The question is which of 11 crystals of space group Cm has a minimum optical phonon frequency of 60.3 cm⁻¹, within 3.0 cm⁻¹. I calculated the minimum optical phonon frequency for one candidate at a time, with PBEsol in VASP 6.6.1. Below is the mean atomic mass of each candidate, known before the search.

<table>
<tr><th>candidate</th><th>mean atomic mass (u)</th></tr>
<tr><td>KPTeH2O3</td><td>30.96</td></tr>
<tr><td>Ga5SbAs4</td><td>77.01</td></tr>
<tr><td>KLaC2O6</td><td>29.80</td></tr>
<tr><td>Cd6Te5Se</td><td>115.95</td></tr>
<tr><td>MgZn3O4</td><td>35.56</td></tr>
<tr><td>Al2Ga3Sb3As2</td><td>77.83</td></tr>
<tr><td>AlGaSbAs</td><td>73.35</td></tr>
<tr><td>Al2GaIn2P5</td><td>50.82</td></tr>
<tr><td>Sn3TeSeS</td><td>99.13</td></tr>
<tr><td>AlGa2AsP2</td><td>50.55</td></tr>
<tr><td>Y2HfGeO7</td><td>49.18</td></tr>
</table>

The choice was guided by earlier results for crystals of space group Cm. In those, a higher mean atomic mass mostly came with a lower minimum optical phonon frequency.

I started with MgZn3O4, which gives 97.5 cm⁻¹. The value is too high. Next came Ga5SbAs4, with a higher mean atomic mass of 77.01 u. That gives 52.9 cm⁻¹. From the last two runs, a linear estimate gives a mean atomic mass of roughly 70.13 u. AlGaSbAs has 73.35 u, the nearest of those left. The result is 49.6 cm⁻¹. With AlGaSbAs, the rule of thumb failed. Other factors besides mean atomic mass matter here. As the value is too low, the search moved to a lower mean atomic mass, choosing Al2GaIn2P5 (50.82 u). The calculation gave 61.8 cm⁻¹. So this is the crystal that meets 60.3 cm⁻¹.